Among 16 crystals that contain gallium, one with a volume per atom of 21.3 Å³, within 0.8 Å³, is wanted. Calculations with PET-MAD-S 1.6+D3(BJ) in UPET 0.3.1 treat one candidate at a time.

The following table gives the known mean atomic mass of each candidate.

```json
[
  {"candidate": "Ga8Te3Se3S2", "structure": "Pm", "mean atomic mass (u)": 77.60},
  {"candidate": "Ga3InP4", "structure": "P-43m", "mean atomic mass (u)": 55.99},
  {"candidate": "GaAuF4", "structure": "Cmmm", "mean atomic mass (u)": 57.11},
  {"candidate": "Al2GaBN4", "structure": "I-42m", "mean atomic mass (u)": 23.82},
  {"candidate": "Al3Ga3Sb3As2P", "structure": "P31m", "mean atomic mass (u)": 69.68},
  {"candidate": "GaTe", "structure": "C2/m", "mean atomic mass (u)": 98.66},
  {"candidate": "GaIn4Sb4P", "structure": "Cm", "mean atomic mass (u)": 104.70},
  {"candidate": "AlGaCl6", "structure": "C2", "mean atomic mass (u)": 38.68},
  {"candidate": "Al2Ga2As3N", "structure": "Amm2", "mean atomic mass (u)": 54.02},
  {"candidate": "Al2Ga2InAs5", "structure": "R3m", "mean atomic mass (u)": 68.28},
  {"candidate": "V4AlGaBi2O16", "structure": "P1", "mean atomic mass (u)": 40.60},
  {"candidate": "GaB2As3", "structure": "Imm2", "mean atomic mass (u)": 52.68},
  {"candidate": "MgGaInO4", "structure": "R3m", "mean atomic mass (u)": 38.98},
  {"candidate": "Ga2InP3", "structure": "P3m1", "mean atomic mass (u)": 57.86},
  {"candidate": "Al3GaIn4Sb8", "structure": "I-4m2", "mean atomic mass (u)": 99.00},
  {"candidate": "ZrHfGa2P4F2", "structure": "Imm2", "mean atomic mass (u)": 57.11}
]
```

Among crystals that contain gallium, a higher mean atomic mass has mostly gone with a larger volume per atom in earlier results. The search uses this to choose among the candidates. A first calculation for Al2Ga2As3N gives a volume per atom of 19.1 Å³. This is too low, so a crystal with a higher mean atomic mass comes next. It is Ga2InP3, with a mean atomic mass of 57.86 u, and it gives 21.7 Å³. This value is close enough to the target of 21.3 Å³. The search among the crystals ends here.